The task: find one of 10 crystals of space group Pm whose minimum direct gap is 0.4 eV, within 0.1 eV. We calculate candidates one by one with PBEsol in Quantum ESPRESSO 7.5.

Earlier calculations give the volume per atom of each candidate. The table lists them.

| candidate | volume per atom (Å³) |
|---|---|
| MgCd3Te2Se2 | 30.9 |
| HfTi2GeO8 | 17.2 |
| TaNb2VO10 | 13.4 |
| HfSi4GeN8 | 11.8 |
| Al2InSbN4 | 13.5 |
| TaVO5 | 12.3 |
| MgZn2CdSe4 | 24.7 |
| KNbO3 | 12.8 |
| GaAl3As4 | 22.8 |
| LaScAlBiO6 | 13.1 |

Earlier data on crystals of space group Pm show a trend. Those with a larger volume per atom mostly have a smaller minimum direct gap. We let this trend guide the search.

1. LaScAlBiO6 goes first. It gives 2.1 eV.
2. This is too high. So we pick a crystal with a larger volume per atom: MgZn2CdSe4, with 24.7 Å³. It gives 1.1 eV.
3. The result lies above the target. The next candidate needs a larger volume per atom. We take MgCd3Te2Se2 (30.9 Å³) and get 0.4 eV.

So this crystal is the one we want. The search ends.